At which pressure does the density of PH2SeC8F3 (P-1) reach 2.607 g/cm³, within 0.020 g/cm³? rVV10 calculations in the unnamed plane-wave code answer this. Calculations are available only at the following settings: 0, 1.5, 3 and 6 GPa.

A first run is made at 0 GPa. It gives 2.313 g/cm³. It is known that pressure raises the density. As the value is too low, the search moves to 1.5 GPa and obtains 2.492 g/cm³. Drawing a straight line through the last two results puts the target near 2.5 GPa. At 3 GPa, the nearest setting, the value is 2.615 g/cm³. The value falls inside the tolerance around the target, 2.607 g/cm³, and the search ends.